The runs below search for the thickness of a film with (110) faces that gives InN (zinc blende) a minimum direct gap of 1.2 eV, allowing 0.1 eV either way. They were done with PBE in VASP 6.6.1. The settings covered by the runs are 3.6, 5.3, 7.1 and 8.9 Å. No other settings can be checked with this data.

At 5.3 Å, the first calculation gives 0.8 eV. Too low so far. A second point is needed to find the direction, and the run at 7.1 Å gives 0.7 eV.

That moved away from the target. The search therefore turns to 3.6 Å, on the other side, which gives 1.2 eV. This meets the target of 1.2 eV within the tolerance. The search took three runs in total.